## Finding the biaxial strain in the (0001) plane that gives TaS2 (R3m) a wanted Fermi velocity

Using MS-PBEl in VASP 6.6.1, we look for the biaxial strain in the (0001) plane at which the Fermi velocity of TaS2 (R3m) comes to 2.85 ×10⁵ m/s, with a tolerance of 0.02 ×10⁵ m/s. We first relax all structures with r2SCAN+D3(BJ) and then carry out the calculations on them. Only the settings -2, -1, 0, +1 and +2 % are open to us for calculations.

We begin with a run at 0 %, which gives 2.71 ×10⁵ m/s. The result falls short of the target. To find the direction, we need a second run, and at −1 % it gives 2.79 ×10⁵ m/s. We fit a straight line to the last two runs and find the target at roughly −1.8 %. Running at −2 %, the nearest available setting, gives 2.85 ×10⁵ m/s. The result falls within the tolerance, so no further run is needed.

Here are all the runs described above, listed from first to last:

| strain (%) | mean Fermi velocity (×10⁵ m/s) |
|---|---|
| 0 | 2.71 |
| −1 | 2.79 |
| −2 | 2.85 |